This part records a search among 11 crystals of space group R3m that contain arsenic for a maximum zone-centre phonon frequency without LO shift of 403 cm⁻¹, within 9 cm⁻¹. Each candidate was calculated on its own with PET-OMat-S in UPET.

I already had the mean atomic mass of each candidate. The list follows.

```
candidate,mean atomic mass (u)
In5AsP4,77.3
Li4CuAgAs2,43.6
GaInBiAs,117.1
Al4Sb3As,68.5
SrAsH,54.5
Zr2Co2SbAs,82.8
Ga3In2As5,81.3
In2AsN,79.6
MgAl4As4Se,51.1
In2SbAs,106.6
K4MgAsP,40.9
```

In my earlier results for crystals of space group R3m that contain arsenic, those with a higher mean atomic mass mostly have a lower maximum zone-centre phonon frequency without LO shift. I used this to guide the choice, but only within crystals of space group R3m that contain arsenic.

I started with K4MgAsP, whose maximum zone-centre phonon frequency without LO shift came out as 436 cm⁻¹. That is too high, so I moved to a crystal with a higher mean atomic mass: MgAl4As4Se, at 51.1 u. It gave 379 cm⁻¹. From a linear estimate through the last two results, the target lies near a mean atomic mass of 46.8 u. The closest remaining candidate is Li4CuAgAs2, at 43.6 u. It gave 406 cm⁻¹. With this result within the tolerance, the search is over after three runs, and this is the crystal I was after.